Goal: find the share of In replaced by Sc that gives InCuO2 (R-3m) a mean nearest-neighbour distance of 1.9245 Å, to within 0.0010 Å. Each run is an HSE06 calculation in the unnamed code. The search is limited to 0, 33.3, 66.7 and 100 %. Runs at other settings are not possible.

The first run, at 33.3 %, gives 1.9177 Å. The result is below the target. A single run cannot tell the direction, so the next one is at 100 %. It gives 1.9033 Å. From the last two runs, a straight line hits the target at roughly 2 %. At 0 %, the closest setting, the result is 1.9241 Å. The value is close enough. The search ends after three runs.